**Searching crystals that contain germanium for a set formation energy**

Which of 11 crystals that contain germanium had a formation energy of −1.672 eV/atom, within 0.100 eV/atom? We calculated one candidate after another with MACE-MPA-0 in MACE 0.3.16.

Each candidate's mean nearest-neighbour distance, taken from earlier calculations, is given in the table.

| candidate | structure | mean nearest-neighbour distance (Å) |
|---|---|---|
| ZnGeO3 | Ibam | 1.8067 |
| Zr2GeSnO8 | P-4m2 | 2.0169 |
| Hf2TiCo3SiGe2 | Pm | 2.4869 |
| GeSnPb2 | P-4m2 | 2.8146 |
| Ge3Sn3N8 | Imm2 | 2.0108 |
| SiGe3 | P-4m2 | 2.4299 |
| ZrCoSi2Ge2 | R3m | 2.4139 |
| WSiGe | P4mm | 2.6244 |
| TaGe | rock salt | 2.6160 |
| Pd6SiGe2 | P-6 | 2.4998 |
| Sc4Ga2Ge3O15 | Cc | 1.8706 |

Among crystals that contain germanium, earlier results had shown that the formation energy was mostly higher where the mean nearest-neighbour distance was larger. We used this to pick candidates.

The first candidate was ZrCoSi2Ge2, with a formation energy of −0.340 eV/atom. This was too high, so the next candidate had a smaller mean nearest-neighbour distance: Ge3Sn3N8, at 2.0108 Å. It gave 0.101 eV/atom. Against the rule, the result for Ge3Sn3N8 was further from the target. Factors other than the mean nearest-neighbour distance played a part, and the search went on. To bring the value down, we picked ZnGeO3, with a smaller mean nearest-neighbour distance of 1.8067 Å, and obtained −1.702 eV/atom. That matched the target of −1.672 eV/atom, so the search stopped after three runs.